Tuning the mean nearest-neighbour distance of C (diamond) through the share of C replaced by Ge

The task is to determine the share of C replaced by Ge that brings the mean nearest-neighbour distance of C (diamond) to 2.25 Å ± 0.05 Å, by calculations with MACE-MPA-0 in MACE 0.3.16. Calculations are available only at 0, 12.5, 62.5, 87.5 and 100 %.

The first run, at 12.5 %, gives 1.64 Å. This is too low, and one run does not show which direction to take. A second run at 0 % gives 1.55 Å. A straight line through the last two runs reaches the target at about 97 %. The nearest available setting is 100 %, which gives 2.48 Å.

Between 12.5 % and 100 % the value crosses the target. A run at 87.5 %, within that interval, gives 2.22 Å. With the target at 2.25 Å, the result falls within the tolerance. The search therefore stops. Exactly 2.25 Å would correspond, by interpolation, to about 88.9 %.